Goal: the biaxial strain in the (0001) plane at which the minimum direct gap of SiPbN2 (P3m1) reaches 1.71 eV, within 0.01 eV. Calculations use r2SCAN+rVV10 in the unnamed code. The choice is limited to -1, -0.5, 0, +0.5 and +1 %. Runs at other settings are not possible.

Starting point: 0 %. Result: 1.65 eV. Below target. With one point the trend is unknown, so +1 % is tried next. Result: 1.71 eV. This lies within the tolerance. The search ends.